Out of 8 films that contain antimony, which one comes to an ionisation energy of 5.30 eV, within 0.03 eV? We check the candidates one after another with r2SCAN in VASP. Previous calculations provide a starting point: the band gap of each candidate, shown here.

| candidate | crystal structure | film | band gap (eV) |
|---|---|---|---|
| Na3SbS4(001) | I-43m | 14.2 Å | 2.6 |
| RhSbS(001) | P2_13 | 12.0 Å | 0.4 |
| AlGa2Sb2As(11-20) | P3m1 | 8.5 Å | 1.0 |
| CdSb2(100) | Pna2_1 | 17.0 Å | 1.1 |
| GaInSb2(100) | Pmn2_1 | 8.9 Å | 0.9 |
| In5Sb2AsP2(010) | Cm | 4.4 Å | 1.8 |
| LaZnSbO(100) | P4/nmm | 6.3 Å | 0.3 |
| GaIn4Sb3As2(010) | Cm | 4.4 Å | 1.5 |

Previous results give us a rule of thumb for films that contain antimony. When their band gap is larger, their ionisation energy is mostly higher too, and this guides the choice.

1. CdSb2(100) goes first, and its ionisation energy comes out at 4.64 eV.
2. Since the value falls short, we look for a larger band gap and choose GaIn4Sb3As2(010), with 1.5 eV. Its result is 5.12 eV.
3. On a straight line through the last two results, the target falls at a band gap of about 1.6 eV. So we try In5Sb2AsP2(010), the closest one left at 1.8 eV, and get 5.29 eV.

With this result, the search is over: this is the crystal we wanted, found after three runs.